Identifying a crystal of specified minimum direct gap among crystals that contain tantalum

Among 11 crystals that contain tantalum, one with a minimum direct gap within 0.10 eV of 2.58 eV is sought. Calculations are performed with LDA in GPAW 26.7.0 for a single candidate at a time. The calculations were performed on structures that had been relaxed with PBEsol beforehand. The mean atomic mass of each candidate is already known and is listed below.

\begin{tabular}{lrr}
\hline
candidate & structure & mean atomic mass (u) \\
\hline
Li4TaAlO6 & Amm2 & 27.64 \\
KLiTaNbSe6 & R3 & 79.37 \\
TaSbO5 & I4mm & 54.67 \\
YTaSi2O8 & I-4m2 & 37.83 \\
Ta2O5 & Cmmm & 63.13 \\
TaVS5 & P2\_1/m & 56.03 \\
Ta2O5 & C2/c & 63.13 \\
KLiTa2O6 & Cmmm & 50.39 \\
Ba2ScTaO6 & Pmm2 & 59.66 \\
TaPb2SbO6 & Amm2 & 81.31 \\
NaLiTa2O6 & R32 & 48.78 \\
\hline
\end{tabular}

In earlier results for crystals that contain tantalum, the crystals with a higher mean atomic mass mostly have a smaller minimum direct gap. The search makes use of this.

The first candidate is NaLiTa2O6, with a calculated minimum direct gap of 3.00 eV. The value is above the target. A higher mean atomic mass is therefore sought, and TaSbO5 (54.67 u) is calculated next, giving 1.86 eV. A linear estimate from the last two results places the target near a mean atomic mass of 50.95 u. The nearest remaining candidate is KLiTa2O6, with 50.39 u, which yields 2.29 eV. The screening stops here without a result. Taken together, the computed values and the selection rule indicate a mean atomic mass between 48.78 u and 50.39 u for the wanted crystal, and none of the candidates still untried lies in that range. The value closest to the target of 2.58 eV was 2.29 eV, obtained for KLiTa2O6.